This entry searches 11 crystals that contain rubidium for a band gap of 0.7 eV, within 0.1 eV. Each candidate is calculated in turn with PBE in GPAW 26.7.0. For all candidates, the mean atomic mass is known in advance. It is listed here.

| candidate | structure | mean atomic mass (u) |
|---|---|---|
| Rb5AuSe3 | P-62m | 95.69 |
| RbAuBr3 | C2/m | 104.43 |
| RbH | P6_3/mmc | 43.24 |
| CsRb3PbCl6 | R-3c | 73.56 |
| Rb2Al2Bi2O7 | P-3m1 | 58.07 |
| Rb2Cd8AsP5 | P2/m | 81.25 |
| Rb2KScH6 | Fm-3m | 26.10 |
| Cs3RbGa4S8 | C2 | 63.72 |
| Rb2CaHfSe4 | C2/m | 88.17 |
| CsRbF2 | R-3m | 64.09 |
| Rb3Cr2AgO8 | P-3m1 | 42.59 |

Within crystals that contain rubidium, the band gap is mostly smaller where the mean atomic mass is higher. Earlier results show this trend. It guides which candidate comes next.

The first run is for Rb2Al2Bi2O7. Its band gap is 3.2 eV. Too high. Rb5AuSe3 is chosen next for its higher mean atomic mass of 95.69 u. The result is 0.6 eV. The crystal meets the target. No further candidates are needed.